Which of the crystals of space group P4/mmm that contain copper reaches the wanted degree of spin polarisation near the Fermi level

The question here is which of 10 crystals of space group P4/mmm that contain copper has a degree of spin polarisation near the Fermi level of 13.63 %, within 3.00 %. The degree of spin polarisation near the Fermi level is calculated for one candidate at a time with PBE in GPAW. For each candidate, the mean nearest-neighbour distance is known from previous calculations. The values are as follows.

```
candidate  mean nearest-neighbour distance (Å)
Ti4CuPd                                  2.603
Ti2AlCu                                  2.756
ScMn2CuS4                                2.350
Co3Cu                                    2.482
CoCu2Sn                                  2.635
CoCu2Ag                                  2.566
MnZn2Cu                                  2.623
AlCo2Cu                                  2.467
Co7Cu                                    2.479
K2FeCuF6                                 2.187
```

For crystals of space group P4/mmm that contain copper, a larger mean nearest-neighbour distance has mostly been found together with a lower degree of spin polarisation near the Fermi level in earlier results. The search uses this to decide which candidate to calculate next. The search starts with Co7Cu, and the calculation gives 72.70 %. With the last result too high, Ti2AlCu is chosen next for its larger mean nearest-neighbour distance of 2.756 Å. Its calculation gives 12.60 %. This crystal satisfies the target within the tolerance, which ends the search after two runs.